For BaSrZr2O6 (Amm2), the question was at which biaxial strain in the (001) plane its in-plane stress would equal 2.25 GPa, within 0.30 GPa. It was answered with SevenNet-0 calculations run in SevenNet 0.13.0. The calculations could be set up only at the following settings: -1, -0.5, +0.5 and +1 %.

At +1 %, the first result was 2.75 GPa. The last value was too high. The next setting, -0.5 %, was taken from the side indicated by the fact that more stretching needs more tensile stress, and the run gave -1.46 GPa.

Since the results at -0.5 % and +1 % were on either side of the target, +0.5 % was tried next and gave 1.40 GPa. Between the adjacent settings +0.5 % and +1 %, the result passed through 2.25 GPa without either value landing within the tolerance. The recorded best was +1 %, with 2.75 GPa. On a straight line between the two results, the target would be reached at about +0.81 %.